# Finding a target effective hole mass among crystals of four elements

We look for a crystal with an effective hole mass of 0.155 mₑ, within 0.030 mₑ. There are 10 crystals of four elements to choose from. Each candidate is calculated on its own, with LDA in SIESTA.

For each candidate, the band gap is known from earlier work. Here are the values.

| candidate | band gap (eV) |
|---|---|
| AlGa3In4N8 (Pm) | 0.745 |
| Bi3SbTe3S3 (R3m) | 0.447 |
| YScIn2N4 (Pmm2) | 1.468 |
| Ga2InAs2P (Imm2) | 0.297 |
| Zn3Cd3Te5Se (P3m1) | 0.311 |
| MgZn2C3N6 (C2/m) | 2.231 |
| BiSb3Br4O4 (I4mm) | 1.373 |
| Mg3TeSeS (P3m1) | 1.468 |
| Zn3GaInO6 (R3m) | 1.248 |
| Ga3InSe3S (P3m1) | 0.628 |

This rule holds for crystals of four elements in earlier results: if the band gap is larger, the effective hole mass is mostly larger too. It guides the search.

1. The search begins with AlGa3In4N8, which gives 0.316 mₑ.
2. The result is too high, so we go to a smaller band gap. The next candidate is Bi3SbTe3S3 (band gap 0.447 eV). We get 0.191 mₑ.
3. From the last two points, a straight line suggests a band gap near 0.361 eV. We take Zn3Cd3Te5Se, which has 0.311 eV. The result is 0.167 mₑ.

The search ends here, after three runs. This is the crystal we looked for.